Sought: the biaxial strain in the (001) plane that gives Pd2SiGe (P2_1/m) a volume per atom of 15.38 Å³, within 0.03 Å³. All runs were made with PBEsol in VASP 6.6.1. No settings other than -1.2, 0, +1.2 and +2.4 % were considered in the calculations.

First, a run at 0 % is performed, giving 15.19 Å³. The next run used +1.2 %, which gave 15.37 Å³. This setting was chosen on the side indicated by physics, since stretching a crystal usually gives it more volume and the preceding value was too low. The target 15.38 Å³ is thereby reached within the tolerance, and no further runs were made.